Searching crystals of space group C2/c for a wanted band gap

The task is to find, among 16 crystals of space group C2/c, a crystal with a band gap of 1.595 eV within 0.100 eV. We calculate one candidate after another with PBE, using GPAW. Each candidate's formation energy is known from earlier calculations. The values are as follows.

```
candidate	formation energy (eV/atom)
CaNiSi2O6	-2.390
CaMn2O4	-2.044
ZrHf3O8	-3.415
AgAuAs2O6	-0.700
PtRu2	0.034
Hf2TiN3	-1.667
Li5ZrP3	-0.824
In2PtBi2	-0.192
NaBiO2	-1.356
Ta2O5	-2.803
KMnS2	-0.901
SiGe2SnO8	-1.784
Ru2Mo	-0.004
KFeS2	-0.859
SrLaI4	-1.698
Cu2Te	0.101
```

To choose the next candidate, I rely on earlier results for crystals of space group C2/c: those with a higher formation energy mostly have a smaller band gap.

We start with In2PtBi2, whose band gap comes out at 0.000 eV. The value falls short of the target. We therefore try Hf2TiN3, which has a lower formation energy of -1.667 eV/atom, and obtain 0.000 eV. With the result below the target, we turn to a lower formation energy. The candidate Ta2O5 has a formation energy of -2.803 eV/atom and gives 3.080 eV. We fit a straight line to the last two results and obtain a formation energy of about -2.255 eV/atom for the target. The closest remaining candidate, CaNiSi2O6 with -2.390 eV/atom, gives 1.639 eV. That is close enough to 1.595 eV, and the search ends with this crystal.